A crystal is sought among 11 crystals of space group Immm whose Debye temperature lies within 20.00 K of 802.12 K. The candidates are calculated in turn with PBEsol, run in VASP. For each candidate, the table lists the mean nearest-neighbour distance obtained in earlier calculations.

| candidate | mean nearest-neighbour distance (Å) |
|---|---|
| K2MgO2 | 2.264 |
| Sr2MnO3 | 2.119 |
| Pt2W | 2.718 |
| Li2TiO3 | 1.972 |
| Sr2PdO3 | 2.157 |
| NaLi2F3 | 2.019 |
| Mg3ZnF8 | 1.992 |
| Na2TiO3 | 2.058 |
| YIn2N3 | 2.324 |
| Ag5I2Cl3 | 2.755 |
| K2TiO3 | 2.148 |

For crystals of space group Immm, earlier results suggest that a larger mean nearest-neighbour distance usually comes with a lower Debye temperature, so the choice follows that trend.

1. The first candidate is Sr2MnO3. Its Debye temperature comes out as 473.88 K.
2. A candidate with a smaller mean nearest-neighbour distance should bring the value up. The next one is Li2TiO3, whose mean nearest-neighbour distance is 1.972 Å, and it gives 841.29 K.
3. A linear estimate places the target near a mean nearest-neighbour distance of 1.988 Å. The next candidate is Mg3ZnF8 (1.992 Å), the closest of those remaining, with a result of 535.83 K.

The search ends here without a result. According to the results so far and the rule that guided the search, the mean nearest-neighbour distance of the wanted crystal should lie in the interval from 1.972 Å to 1.992 Å. No untried candidate has a mean nearest-neighbour distance in that interval. The closest value, 841.29 K, belongs to Li2TiO3.